The mean nearest-neighbour distance of TaNbAsP (Cm) should reach 2.554 Å, within 0.001 Å. The strain along [010] under uniaxial stress needed for this is found by r2SCAN calculations in VASP. Results can be obtained for -2.4, -1.2, 0, +1.2 and +2.4 %, but not for intermediate or other settings.

The run at 0 % comes first and gives 2.557 Å. The value so far is too high. Since stretching a crystal usually moves its atoms apart, the next setting is -1.2 %, which gives 2.554 Å. With the target of 2.554 Å met within tolerance, no further run is needed. The search took two runs.